Among 8 crystals of space group Pmm2, one with an estimated Vickers hardness of 5.55 GPa, within 0.06 GPa, is to be found. Candidates are calculated one by one with PBE in GPAW.

For each candidate, the formation energy is available from earlier calculations, as listed here.

```
candidate     formation energy (eV/atom)
Al2In2As3P                       -0.3677
Al2In2SbAsP2                     -0.3009
Al4As3P                          -0.5175
AlGaSbP                          -0.2786
AlInSbP                          -0.2287
Al4SbAsP2                        -0.4383
AlInAsP                          -0.3872
Ga4As3P                          -0.3567
```

We can be guided by a trend seen before in crystals of space group Pmm2: those with a higher formation energy mostly have a lower estimated Vickers hardness.

1. We start with Ga4As3P. The calculation gives 6.35 GPa.
2. Since the value is too high, we look for a higher formation energy. AlGaSbP, at -0.2786 eV/atom, gives 5.51 GPa.

This is the crystal we were looking for, so the search ends after two runs.